At which share of Pt replaced by Al does the lattice parameter c of BaPt (NiAs type) come to 5.387 Å, to within 0.008 Å? This question is addressed through PBEsol calculations carried out in VASP. Only the settings 0, 6.25, 12.5 and 25 % are open to calculation in the present work.

The initial run was made at 12.5 % and produced 5.259 Å. As the value is too low and the direction of the dependence is not yet known, a second run followed at 6.25 %, with the result 5.370 Å. The last step went in the right direction but not far enough, so the next run was made further on, at 0 %. It gave 5.391 Å. The search is therefore complete, having required three runs in total.